This search covers 11 films that contain iron. It seeks a net spin moment per atom of 2.114 μB (tolerance 0.080 μB) and calculates it with PBEsol in the unnamed code for one candidate at a time. Candidates and their density of states near the Fermi level, known from earlier calculations:

| candidate | crystal structure | film | DOS within 0.2 eV of the Fermi level (states/eV per atom) |
|---|---|---|---|
| AlFe(110) | – | 8 Å, Al at the surface | 0.96 |
| V2MnFe(110) | P4/mmm | 6.0 Å | 1.02 |
| Mn3Fe3Sn2(0001) | – | 8 Å, Fe at the surface | 0.95 |
| FeNi(10-10) | R-3m | 4.3 Å | 1.11 |
| MnFeCo(010) | – | 8 Å, Mn at the surface | 1.34 |
| FeNiB2(010) | Amm2 | 4.3 Å | 0.75 |
| FeMoSi2(100) | P2_1 | 13.9 Å | 0.83 |
| FePd(10-10) | R-3m | 4.6 Å | 0.77 |
| FeRu4(10-10) | – | 12 Å, Fe at the surface | 1.12 |
| Al3Fe2(001) | I4/mmm | 7.1 Å | 0.80 |
| MnFe5(100) | C2/m | 6.8 Å | 1.19 |

The choice is guided by earlier results for films that contain iron: where the density of states near the Fermi level is higher, the net spin moment per atom is mostly larger as well.

The first candidate is FePd(10-10). Its net spin moment per atom comes out at 1.668 μB. To bring the value up, FeMoSi2(100) follows, whose density of states near the Fermi level of 0.83 states/eV per atom is higher. Result: 0.198 μB. Against the rule of thumb, FeMoSi2(100) moved the result away from the target, so density of states near the Fermi level alone does not decide. The search continues. To bring the value up, MnFe5(100) follows, whose density of states near the Fermi level of 1.19 states/eV per atom is higher. Result: 2.066 μB. With this result the search is complete: this crystal meets 2.114 μB.